Reaching a set in-plane stress in PbSe (rock salt) by changing the biaxial strain in the (110) plane

The question is at which biaxial strain in the (110) plane the in-plane stress of PbSe (rock salt) reaches -2.87 GPa, within 0.30 GPa. We answer it with LDA calculations in the unnamed plane-wave code. Any run has to use one of -2.4, -1.2, +1.2 and +2.4 %. Settings in between are not available.

We start at +1.2 % and get 1.24 GPa.

The value so far is too high. Since more stretching needs more tensile stress, the next setting to try is -1.2 %, and it gives -1.38 GPa.

From the last two runs, a straight line gives about -2.6 %. Closest available is -2.4 %, which gives -2.89 GPa.

The result matches -2.87 GPa within the tolerance, which ends the search after three runs.